Which biaxial strain in the (001) plane gives the wanted volume per atom for GaIn3As2P2 (Cm)

This search looks for the biaxial strain in the (001) plane that gives GaIn3As2P2 (Cm) a volume per atom of 27.1 Å³. The tolerance is 0.1 Å³. Each run uses PBE in VASP. Settings are fixed in advance. They are -2, -1, 0, +1 and +2 %, and runs are possible at these only.

A first calculation at 0 % gives 26.5 Å³. So far the result is too low. Since stretching a crystal usually gives it more volume, the search moves to +1 %. That run gives 26.8 Å³. A linear estimate from the last two runs points to about +2.0 %. The closest setting that can be used is +2 %. The result there is 27.1 Å³. This is within the tolerance. The search ends.